# The work function across sheets that contain chlorine and the search for a target value

The task is to find, among 10 sheets that contain chlorine, a crystal whose work function is 4.78 eV, within 0.06 eV. Each candidate is calculated in turn with PBE+D3(BJ) as implemented in VASP. Values of the mean nearest-neighbour distance are already available for all candidates from earlier calculations and are summarized in the following table.

```
candidate          form  mean nearest-neighbour distance (Å)
Sc4CCl4O       2 layers                                2.384
TiClO          2 layers                                2.133
NbBiCl         2 layers                                2.700
ZrCl           2 layers                                2.628
Sc5Cl8         2 layers                                2.530
TiCl3          2 layers                                2.412
Ca2FeClO3  single layer                                2.181
RuCl2O         2 layers                                2.113
YCl            2 layers                                2.763
VClO       single layer                                2.083
```

In sheets that contain chlorine, as earlier results show, those with a larger mean nearest-neighbour distance mostly have a smaller work function. The search is directed accordingly.

For NbBiCl, the first candidate, the work function comes out as 3.75 eV. This is too low, so a crystal with a smaller mean nearest-neighbour distance comes next: Sc4CCl4O, whose mean nearest-neighbour distance is 2.384 Å. It gives 4.35 eV. The last two results define a straight line that reaches the target at a mean nearest-neighbour distance of about 2.158 Å. The nearest candidate still available is Ca2FeClO3, with 2.181 Å, and its result is 4.75 eV. This crystal is therefore the one that was sought, and the search ends after three runs.